The question is which strain along [100] under uniaxial stress brings the volume per atom of K2MnS2 (Ibam) to 27.14 Å³, with a tolerance of 0.01 Å³. It is answered with r2SCAN calculations in VASP 6.6.1. Only the following settings can be computed: -1.5, -0.75, 0, +0.75 and +1.5 %.

Starting at 0 %, the result is 27.28 Å³.
The next run uses -1.5 % and gives 27.14 Å³. It was chosen because the value so far is too high and stretching a crystal usually gives it more volume.
This run is within the tolerance. No further settings are tried.